### Searching crystals of space group Pmma for a target maximum zone-centre phonon frequency without LO shift

Using r2SCAN in the unnamed code, the maximum zone-centre phonon frequency without LO shift was computed candidate by candidate to find, among 11 crystals of space group Pmma, one at 201.5 cm⁻¹ within 20.0 cm⁻¹. Values of the volume per atom from earlier calculations were available for all candidates and are given below.

<table>
<tr><th>candidate</th><th>volume per atom (Å³)</th></tr>
<tr><td>ZnPb</td><td>24.54</td></tr>
<tr><td>ZrTiO4</td><td>12.87</td></tr>
<tr><td>NiW</td><td>13.04</td></tr>
<tr><td>VPt</td><td>14.02</td></tr>
<tr><td>HfSnO4</td><td>20.32</td></tr>
<tr><td>NiMo</td><td>12.88</td></tr>
<tr><td>PtMo</td><td>15.12</td></tr>
<tr><td>AgMo</td><td>16.22</td></tr>
<tr><td>GeSn</td><td>28.87</td></tr>
<tr><td>ZnCdPbO4</td><td>13.54</td></tr>
<tr><td>TiPd</td><td>15.44</td></tr>
</table>

The selection relied on a trend observed earlier for crystals of space group Pmma: where the volume per atom was larger, the maximum zone-centre phonon frequency without LO shift was mostly lower.

First, 222.4 cm⁻¹ was obtained for PtMo.

This result was too high, so a crystal with a larger volume per atom was taken next: AgMo, with 16.22 Å³, gave 204.0 cm⁻¹.

This value fell within the tolerance, so the crystal was accepted and the search was concluded.